A wanted volume per atom and where to find it among crystals that contain mercury

Our task is to find, among 10 crystals that contain mercury, a crystal with a volume per atom of 27.62 Å³, within 0.60 Å³. Each candidate is calculated in turn with CHGNet 0.3.0, using the chgnet package. As a guide, the following table gives the known mean atomic mass of each candidate.

| candidate | mean atomic mass (u) |
|---|---|
| ZnHg2Te3 (Imm2) | 141.56 |
| Ba2Ca2Cu3HgO8 (P4/mmm) | 54.63 |
| HgO (zinc blende) | 108.29 |
| CaHg (CsCl type) | 120.33 |
| HgS (wurtzite) | 116.33 |
| Zn2Cd3Hg2Te7 (R3m) | 125.88 |
| Ag3Hg (Cu3Au type) | 131.05 |
| HgSe (wurtzite) | 139.78 |
| ZnCdHgS3 (P3m1) | 79.09 |
| Cd5HgTe3Se3 (Cm) | 115.20 |

Since earlier results for crystals that contain mercury mostly pair a higher mean atomic mass with a larger volume per atom, we can use the mean atomic mass to steer the search among these candidates. Beginning with HgS, we find a volume per atom of 26.99 Å³. As the last result is too low, we pick CaHg, whose mean atomic mass of 120.33 u is higher, and find 27.86 Å³. Since this is within the tolerance of the target, this crystal is the one we were looking for.